## Locating a prescribed density of states near the Fermi level within a set of crystals that contain rhodium

Out of 12 crystals that contain rhodium, one is sought whose density of states near the Fermi level equals 0.40 states/eV per atom within 0.04 states/eV per atom. The density of states near the Fermi level is computed candidate by candidate with PBEsol in CP2K. All calculations start from structures that had been relaxed with r2SCAN. The candidates and their known mean atomic masses are listed below.

| candidate | mean atomic mass (u) |
|---|---|
| RhGe (wurtzite) | 87.77 |
| HfRhGe (P-62m) | 118.01 |
| Pt5Rh (P4/mmm) | 179.72 |
| AlCuRh2 (P4/mmm) | 74.09 |
| Al4CuRh5 (P4/mmm) | 68.60 |
| Al4CoPtRh2 (Cmmm) | 70.97 |
| BaRh2As2 (I4/mmm) | 98.60 |
| RhPb (P6/mmm) | 155.06 |
| Al3Rh (P6_3/mmc) | 45.96 |
| RhGe (zinc blende) | 87.77 |
| RhGe (P2_13) | 87.77 |
| PdRh5 (P-3m1) | 103.49 |

Earlier results for crystals that contain rhodium show that a higher mean atomic mass mostly goes with a higher density of states near the Fermi level. This trend guides the choice of candidates. RhGe (wurtzite) is calculated first. The result is 0.49 states/eV per atom. Since the result is too high, a candidate with a lower mean atomic mass is chosen. AlCuRh2 has a mean atomic mass of 74.09 u and gives 1.00 states/eV per atom. With AlCuRh2, the value moved away from the target instead of toward it. The mean atomic mass does not account for everything. The search is continued. Since the result is too high, a candidate with a lower mean atomic mass is chosen. Al3Rh has a mean atomic mass of 45.96 u and gives 0.21 states/eV per atom. The last two results define a straight line that meets the target at a mean atomic mass near 52.73 u. The candidate Al4CuRh5, with 68.60 u, comes closest. The calculation gives 0.31 states/eV per atom. The value falls short of the target, so the search moves to a higher mean atomic mass. The next candidate, Al4CoPtRh2, has 70.97 u. It yields 0.36 states/eV per atom. With this result the sought crystal is found. The search is complete.